Target minimum direct gap 0.7 eV, tolerance 0.1 eV, among 8 crystals of space group P-42m that contain oxygen. Calculations one candidate at a time, PBEsol in VASP. Earlier calculations give the following volume per atom for the candidates.

| candidate | volume per atom (Å³) |
|---|---|
| HfTi3O8 | 9.92 |
| ZrHf2SiO8 | 10.31 |
| Au8SO3 | 18.54 |
| Zr3HfO8 | 11.02 |
| ZrHf2TiO8 | 10.59 |
| Li2AuAsO4 | 12.22 |
| Hf2TiGeO8 | 10.13 |
| Ag8SO3 | 18.93 |

Earlier results for crystals of space group P-42m that contain oxygen show that a larger volume per atom mostly goes with a smaller minimum direct gap. This guides the choice of the next candidate. Starting with Ag8SO3, the minimum direct gap comes out as 0.2 eV. Being below the target, this result points to a crystal with a smaller volume per atom. Li2AuAsO4, whose volume per atom is 12.22 Å³, gives 0.4 eV. Since the value is below the target, Zr3HfO8 follows, with its smaller volume per atom of 11.02 Å³. It gives 4.2 eV. Search ended without a match after three runs. From the results so far and the search rule, the wanted crystal should have a volume per atom between 11.02 Å³ and 12.22 Å³, but no untried candidate falls in that range. Closest result: Li2AuAsO4, at 0.4 eV.